Tuning the strain normal to the plane of HgCdTe2 (P3m1) by biaxial strain in the (0001) plane

Using VASP 6.6.1 with PBEsol, I looked for the biaxial strain in the (0001) plane at which the strain normal to the plane of HgCdTe2 (P3m1) came to -1.6 %, allowing a deviation of 0.2 %. Runs were possible at -2, -1, +1 and +2 % and at no other settings.

I started at +1 %, which gave -0.8 %.

Since a crystal that is stretched in a plane usually gets thinner across it and the current value was too high, the next run went to +2 %. That run gave -1.5 %. With that run inside the tolerance, the search was complete after two runs.